## Fermi velocity target across crystals with the Heusler structure

Target: Fermi velocity of 2.7 ×10⁵ m/s, tolerance 0.1 ×10⁵ m/s, among 10 crystals with the Heusler structure. Fermi velocity is computed per candidate, using LDA in CP2K. The crystal structures used here had been relaxed with PBEsol.

Mean atomic mass, already available, per candidate:

| candidate | mean atomic mass (u) |
|---|---|
| AlGaCo2 | 53.6 |
| AlFe2Sn | 64.3 |
| CrAlCo2 | 49.2 |
| TlFeCo2 | 94.5 |
| GaFeCo2 | 60.9 |
| MnCo2Sb | 73.6 |
| MnNi2Ge | 61.2 |
| CrGaCo2 | 59.9 |
| MnGaCo2 | 60.6 |
| MnAlCo2 | 49.9 |

Among crystals with the Heusler structure, earlier results link a higher mean atomic mass to a higher Fermi velocity in most cases. The search uses this to pick the next candidate.

First candidate: MnNi2Ge. Fermi velocity: 4.2 ×10⁵ m/s. This is too high, so a crystal with a lower mean atomic mass comes next: CrAlCo2, whose mean atomic mass is 49.2 u. It gives 1.2 ×10⁵ m/s. Linear estimate: mean atomic mass near 55.2 u. AlGaCo2, at 53.6 u, is nearest among those left and gives 2.8 ×10⁵ m/s. Match found after three runs: this is the crystal that was sought.